This search goes through 14 crystals that contain calcium, one at a time, until one shows an effective electron mass of 0.52 mₑ within 0.02 mₑ. Method: PBEsol in VASP.

Earlier calculations give the band gap of every candidate:

```
candidate    structure  band gap (eV)
K2CaMgF6         Fm-3m          6.680
SrCaSn2O6        Fm-3m          1.481
BaSrCa2Sb2O       Imm2          0.604
Ca4S3O           Pm-3m          2.112
CaSe         rock salt          1.876
BaCaTi2O6         Imm2          2.274
CaHgF4          P4/nmm          1.980
BaCaLi2H6        Fm-3m          1.725
Ca2LaTaO6         Pmm2          2.251
Ca4I5Br3            Cm          3.458
Sr3CaS4          Pm-3m          2.246
Ca2SbI            P3m1          1.548
SrCa2Te3         P-3m1          1.395
SrCaH4          Pmc2_1          2.831
```

The choice follows earlier results for crystals that contain calcium: those with a larger band gap mostly have a larger effective electron mass as well.

First candidate: Ca4I5Br3, with an effective electron mass of 0.63 mₑ.

That is too high, so the next candidate should have a smaller band gap: SrCaH4, with 2.831 eV, which gives 0.65 mₑ.

For SrCaH4 the value moved away from the target, against the rule of thumb. The band gap alone does not decide, and the search continues. Since the value is too high, CaSe is tried next for its smaller band gap of 1.876 eV. It gives 0.37 mₑ.

Linear estimate from the last two results: a band gap of about 2.388 eV. Next is BaCaTi2O6 (2.274 eV), the closest left, with 0.89 mₑ.

A straight line through the last two results puts the target at a band gap of about 1.991 eV. Of those left, CaHgF4 comes nearest (1.980 eV) and gives 0.51 mₑ.

With 0.51 mₑ for CaHgF4, the search ends after five runs.